## Tuning the band gap of GeSe (Pnma) by strain along [010] under uniaxial stress

It is to be determined at which strain along [010] under uniaxial stress the band gap of GeSe (Pnma) reaches 1.403 eV, within 0.006 eV. This is answered by calculations with TASK in GPAW. The crystal structures used here had been relaxed beforehand with r2SCAN+rVV10. Runs are possible at the following settings only: -1, -0.5, 0, +0.5 and +1 %.

A first calculation at 0 % yields 1.432 eV. The value obtained so far lies above the target. To determine the direction in which to proceed, a run at +0.5 % is added, and 1.465 eV is obtained. A straight line through the last two runs reaches the target at about -0.44 %. The nearest available setting, -0.5 %, is used next and gives 1.403 eV. This result is accepted as within the tolerance, and the search is concluded.

The runs described in this section are collected below in the sequence in which they were made.

| strain (%) | band gap (eV) |
|---|---|
| 0 | 1.432 |
| 0.5 | 1.465 |
| -0.5 | 1.403 |